Which of these 15 films that contain phosphorus reaches an electron affinity of 5.01 eV, to within 0.05 eV? To find out, we run LDA calculations in CP2K 2026.2, one crystal after another. We started from structures that had been relaxed with PBEsol.

The table below lists the band gap of each candidate, taken from earlier calculations.

| candidate | crystal structure | film | band gap (eV) |
|---|---|---|---|
| Ga2In2BiP3(010) | Cm | 4.1 Å | 1.42 |
| AlGa2AsP2(010) | Cm | 7.8 Å | 1.10 |
| Ga5SbAs2P2(010) | Cm | 6.0 Å | 0.15 |
| AlIn2P2N(11-20) | P3m1 | 5.8 Å | 0.62 |
| Al4AsP3(11-20) | R3m | 9.8 Å | 0.84 |
| Ga2In3As2P3(11-20) | R3m | 6.1 Å | 0.39 |
| Al2B3P5(010) | Cm | 3.4 Å | 1.49 |
| Ga2InAsP2(010) | Imm2 | 18.0 Å | 0.52 |
| Ga4InAs2P3(010) | Cm | 5.9 Å | 0.27 |
| GaPN2O(010) | Cm | 17.6 Å | 2.84 |
| La5As4P(100) | Immm | 4.3 Å | 0.80 |
| In3AsP2(11-20) | P3m1 | 6.3 Å | 0.46 |
| AlInAsP(11-20) | R3m | 4.1 Å | 1.83 |
| Al2Ga2AsP2Cl3(100) | – | 10 Å, As at the surface | 1.22 |
| Ag3SnP7(010) | P2_1/m | 16.5 Å | 0.24 |

The search draws on a trend seen in earlier results for films that contain phosphorus: a larger band gap mostly comes with a smaller electron affinity. Our first calculation is for AlGa2AsP2(010), with a result of 4.35 eV. We need to go up, so we try Ag3SnP7(010), whose band gap of 0.24 eV is smaller. The calculation gives 5.07 eV. A linear estimate from the last two results points to a band gap of roughly 0.31 eV. We take Ga4InAs2P3(010), at 0.27 eV the nearest one left, and obtain 5.02 eV. This is the crystal we were looking for, and the search ends here.